Determination of the biaxial strain in the (100) plane yielding a specified density for Mo4Se7S (Cm)

Calculations with PET-MAD-S 1.6+D3(BJ) in UPET were used to find the biaxial strain in the (100) plane at which Mo4Se7S (Cm) attains a density of 6.408 g/cm³, within 0.010 g/cm³. Calculations can be performed only at the following settings: 0, +0.8, +1.6 and +2.4 %.

The search was begun at 0 %, where 6.575 g/cm³ was obtained. The result up to this point was too high. This, together with the fact that stretching a crystal usually lowers its density, led to +0.8 % being calculated next, and 6.496 g/cm³ was obtained. By a linear estimate, the target is reached at about +1.69 %. The run at the nearest setting, +1.6 %, yielded 6.415 g/cm³. This result is within the tolerance, so the search was concluded.

A complete list of the runs, arranged in order of execution, is given in the following table.

```
strain (%)  density (g/cm³)
0                     6.575
0.8                   6.496
1.6                   6.415
```